The question is at which share of N replaced by O the distance to the site's neighbours of AlB2PN2 (Cm) reaches 1.4169 Å, within 0.0010 Å. We answer it with r2SCAN+rVV10 calculations in the unnamed code. Any run has to use one of 0, 5, 8.33 and 12.5 %. Settings in between are not available.

The first run, at 0 %, gives 1.3829 Å. The first run used a setting at the end of the range. Its result was too low. Only settings on one side remain. The next run uses 5 %. It gives 1.4165 Å. That is within the tolerance, so the search stops here.